## Screening of crystals of space group R-3m by c-axis lattice thermal conductivity at 300 K

A c-axis lattice thermal conductivity at 300 K of 3.4 W/(m K), within 0.6 W/(m K), is the target of this search among 10 crystals of space group R-3m. For each candidate, the c-axis lattice thermal conductivity at 300 K is obtained from a separate PET-OMAD-S calculation in UPET.

The Debye temperature of each candidate, known from earlier calculations, is listed below.

```
candidate   elastic Debye temperature (K)
RbYS2                               298.9
GaIn3Cd2O8                          338.7
MgGeN2                              819.4
Ca2AsBr                             260.0
ScAl2InN4                           767.5
CsScSe2                             246.2
CsInS2                              230.1
K4HgP2                              169.9
Mg3ZnGe2O8                          670.8
Sc2GaInN4                           563.4
```

Candidates are selected using a trend found in earlier results for crystals of space group R-3m: those with a higher Debye temperature mostly have a higher c-axis lattice thermal conductivity at 300 K.

1. The first candidate is Sc2GaInN4, for which a c-axis lattice thermal conductivity at 300 K of 4.6 W/(m K) is obtained.
2. This result is above the target, so a crystal with a lower Debye temperature is taken next: RbYS2, whose Debye temperature is 298.9 K. It gives 3.0 W/(m K).

The target is thereby met within the tolerance, and this crystal is taken as the one looked for.